Among 11 crystals that contain hafnium, one is sought whose formation energy equals -0.86 eV/atom, to within 0.10 eV/atom. Candidates are calculated one after another with PBEsol, using VASP 6.6.1.

For each candidate the volume per atom is known from prior calculations, as set out below.

| candidate | volume per atom (Å³) |
|---|---|
| HfNbW2O8 (P2/m) | 11.61 |
| Zr3Hf2Al (R32) | 21.04 |
| Hf2TiCN2 (P-3m1) | 10.99 |
| Hf3NbAlSi3 (Pm) | 16.71 |
| HfMoO5 (C2/m) | 13.99 |
| HfGa (WC type) | 18.74 |
| Hf2SiSnO8 (I-4m2) | 11.83 |
| HfSn2Pb3O9 (Cmmm) | 13.66 |
| HfNi4Sn (F-43m) | 13.16 |
| HfReSi (P-62m) | 15.45 |
| ScHf3N4 (Pm-3m) | 11.24 |

Prior results for crystals that contain hafnium suggest that the formation energy is mostly higher where the volume per atom is larger, and the search makes use of this relation. The initial candidate, Hf2SiSnO8, gives a value of -2.86 eV/atom. As the result is too low, HfGa is chosen next, its volume per atom of 18.74 Å³ being larger. It produces -0.28 eV/atom. The last two results, taken along a straight line, suggest a volume per atom near 17.19 Å³. Among those not yet calculated, Hf3NbAlSi3 comes closest at 16.71 Å³. Its result is -0.74 eV/atom. A straight line through the last two results places the target at a volume per atom of about 16.18 Å³. Among the remaining candidates, HfReSi comes nearest, with 15.45 Å³, and gives -0.83 eV/atom. Accordingly, this is the crystal sought, and no further candidates need to be examined.